Of 12 crystals that contain cadmium, which reaches an elastic constant C12 of 109.4 GPa, within 3.0 GPa? Calculations with MACE-MPA-0 in MACE 0.3.16 answer this, one candidate at a time. The volume per atom of each candidate, known from earlier calculations, is listed below.

| candidate | volume per atom (Å³) |
|---|---|
| Ta2Cd2O7 (Fd-3m) | 13.3 |
| SrCdO2 (P4/mmm) | 15.6 |
| ZnInCdNi (P4mm) | 17.3 |
| Ti4CdP4S (I4/mmm) | 19.3 |
| CdGeN2 (P3m1) | 14.0 |
| Eu3CdO4 (Pm-3m) | 15.8 |
| BaSrCd4As4 (P-3m1) | 27.4 |
| Mn5CdS (P4/mmm) | 13.9 |
| Li2LaCd (Heusler) | 23.5 |
| Mn2CdSiO6 (P-3m1) | 11.3 |
| MgSc4CdO8 (F-43m) | 12.8 |
| CdTe (wurtzite) | 36.9 |

For crystals that contain cadmium, earlier results link a larger volume per atom to a lower elastic constant C12 in most cases. The choice follows this rule.

CdGeN2 is calculated first and gives 74.5 GPa. The value falls short of the target, so the next candidate has a smaller volume per atom. Mn2CdSiO6, at 11.3 Å³, gives 161.4 GPa. The last two results, joined by a straight line, suggest a volume per atom of about 12.9 Å³. The nearest candidate still available is MgSc4CdO8 at 12.8 Å³. It gives 107.7 GPa. The result is within the tolerance. This crystal is the one sought, found after three runs.